This search looks for the pressure that gives ZnTe (zinc blende) a minimum direct gap of 1.610 eV, to within 0.020 eV. Each run is a PBEsol calculation in Elk 10.4.9. Calculations are available only at 0, 1.5, 3 and 4.5 GPa.

At 0 GPa, the first result is 1.231 eV.

A result that is too low at an extreme setting leaves settings on one side only. The search therefore continued with 3 GPa. This run gave 1.483 eV.

The last two runs define a straight line. It meets the target at about 4.5 GPa. The next run is at 4.5 GPa, the nearest setting. The result is 1.596 eV.

The value is within the tolerance of the target, so the search stopped.

The following table summarizes the runs. Their order is the order in which they were made.

```
pressure (GPa),minimum direct gap (eV)
0,1.231
3,1.483
4.5,1.596
```